Tuning the lattice parameter c of TaSiSnC (P3m1) by pressure

The question is which pressure brings the lattice parameter c of TaSiSnC (P3m1) to 22.84 Å, within 0.02 Å. Each run uses WC in SIESTA 5.4.2. The search is limited to runs at 0, 5, 10, 15 and 20 GPa.

The first run, at 0 GPa, gives 23.13 Å. The current value is too high. As pressure usually shortens the lattice parameters, the search steps to 10 GPa and obtains 22.84 Å. That is close enough to 22.84 Å, within tolerance, so no further run is made.